The question is which biaxial strain in the (001) plane gives Fe3NiB2 (Cmcm) a density of 7.82 g/cm³, with a tolerance of 0.02 g/cm³. Runs with PBEsol in VASP settle it. We can run the calculation only at -2, -1, 0, +1 and +2 %.

The search opens with a run at -1 %. It yields 8.04 g/cm³. So far the value is too high. Given that stretching a crystal usually lowers its density, the search turns to 0 %, where the calculation yields 7.95 g/cm³.

From a linear estimate through the last two points, the target lies at about +1.4 %. At +1 %, the closest available setting, the calculation gives 7.86 g/cm³. The previous step moves toward the target but stops short of it. A run further on, at +2 %, returns 7.77 g/cm³. The search ends without a setting inside the tolerance. The results for +1 % and +2 %, which are adjacent, bracket the target 7.82 g/cm³. Of these, +1 % comes closest and gives 7.86 g/cm³. Interpolating linearly between them yields about +1.4 % for the target.